The mean nearest-neighbour distance of Al3NiCu (P3m1) should reach 2.4152 Å within 0.0030 Å. The pressure is varied to find the point. Method: PBEsol, program: GPAW. The available settings are 0, 2.5, 5 and 10 GPa. No others can be run.

Run 1, at 0 GPa: 2.4287 Å. Current value: too high. Since pressure usually brings the atoms closer together, the search moves toward 5 GPa. The run at 5 GPa gives 2.4007 Å.

By a straight line through the last two results, the target lies near 2.4 GPa. 2.5 GPa is the closest setting available. It yields 2.4146 Å. The value is within the tolerance. The target was 2.4152 Å. Runs made: three runs.